To find a crystal with a substitution energy of 0.97 eV, within 0.04 eV, among 12 phosphorus-doped crystals that contain sulfur, we calculate the substitution energy of the candidates one by one, with MACE-MPA-0 in MACE 0.3.16. The table below gives the change in volume per atom of the candidates, as found in earlier calculations.

```
candidate    crystal structure                                                              defect  change in volume (%)
CdHgTeS                     P2                                           P-doped, cell of 24 atoms                  −3.3
AgSbS                     Pnma                                           P-doped, cell of 24 atoms                  −0.5
HfSO                     P2_13                                           P-doped, cell of 24 atoms                   0.2
Sn2SeS3                   Imm2                                           P-doped, cell of 24 atoms                   0.9
CdS                zinc blende                                           P-doped, cell of 32 atoms                   0.4
PbS                     I4/mmm  P-doped, −0.5% biaxial strain in the (001) plane, cell of 32 atoms                  −0.1
Mg4Te2SeS                   Pm                                           P-doped, cell of 32 atoms                   0.5
Cd6SeS5                  P-3m1                                           P-doped, cell of 36 atoms                   0.1
CuS                   P6_3/mmc                                           P-doped, cell of 36 atoms                  −0.1
Al2S3                     P6_1                                           P-doped, cell of 30 atoms                   0.6
Cd3Hg3Te4S2                 Pm                                           P-doped, cell of 24 atoms                  −3.1
Zn5TeSe2S2                Imm2                                           P-doped, cell of 30 atoms                  −0.6
```

We are guided by earlier results for phosphorus-doped crystals that contain sulfur, in which those with a larger change in volume per atom mostly show a higher substitution energy. First we calculate P-doped HfSO and obtain 2.30 eV. We are above the target, so we move to a smaller change in volume per atom and take P-doped CdHgTeS (−3.3 %). The result is 0.96 eV. This is the crystal we were looking for, and the search ends here.